### A search over the share of Mg replaced by Zn for a desired formation energy in Mg3Al2N4 (C2/c)

The aim is to determine the share of Mg replaced by Zn at which the formation energy of Mg3Al2N4 (C2/c) reaches −0.8280 eV/atom to within 0.0300 eV/atom. The question is addressed through calculations with PET-OMAD-S+D3(BJ) in UPET. Runs were possible at 0, 16.7, 50, 83.3 and 100 % only, and the discussion below is confined to these settings.

A first run is made at 0 %, yielding −1.1439 eV/atom.

The value obtained at the extreme setting used first is too low. This leaves only the settings on one side to be examined, beginning with 50 %, for which the calculation gives −0.8456 eV/atom.

This lies within the tolerance, and the search therefore ends after two runs.